# Choice of the strain along [110] under uniaxial stress for a prescribed transverse strain of SrLiGaP2 (I-4m2)

For SrLiGaP2 (I-4m2), the strain along [110] under uniaxial stress required for a transverse strain of 0.64 % within 0.06 % is located by successive PBEsol runs in VASP 6.6.1. Calculations are available only at the following settings: -2, -1, +1 and +2 %.

Starting at +2 %, the calculation returns −0.53 %. It is known that a crystal that is stretched in one direction usually shrinks across it. As the value so far is too low, the search moves to −1 %, which gives 0.29 %. From a straight line through the last two runs, the target lies at about −2.3 %. The run at −2 %, the closest available setting, gives 0.60 %. This agrees with the target within the tolerance. The search ends after three runs.

The runs, in chronological order, are summarized in the following table.

| strain (%) | transverse strain (%) |
|---|---|
| 2 | −0.53 |
| −1 | 0.29 |
| −2 | 0.60 |